We search 12 crystals that contain lutetium for a volume per atom of 20.9 Å³, within 0.5 Å³. One candidate is calculated at a time, with PBE in VASP.

Known mean atomic mass of each candidate:

```
candidate   structure  mean atomic mass (u)
LuY2Ni3Sb3       P3m1                  99.3
Lu3Fe11C4      P6/mmm                  66.0
LuZrNbAl         Pmm2                  96.5
LaLuS3         P2_1/m                  82.0
LuAlGa2O6          R3                  43.7
Lu12V3In2      I4/mmm                 146.0
LuYAl2O6        P-3m1                  41.4
Lu2SiO5        P2_1/c                  57.3
LuTaO4         I4_1md                  70.0
Lu4MnGa12       Im-3m                  93.6
LuV10Mn2         Cmcm                  61.1
Lu2ScAlO6      P4/mmm                  51.8
```

The choice follows a trend seen in earlier results for crystals that contain lutetium. When the mean atomic mass is higher, the volume per atom is mostly larger too. We start with Lu3Fe11C4. It gives 11.6 Å³. The result is below the target. Next is LuZrNbAl, whose mean atomic mass is higher, at 96.5 u. It gives 21.2 Å³. This crystal is the match. The search took two runs.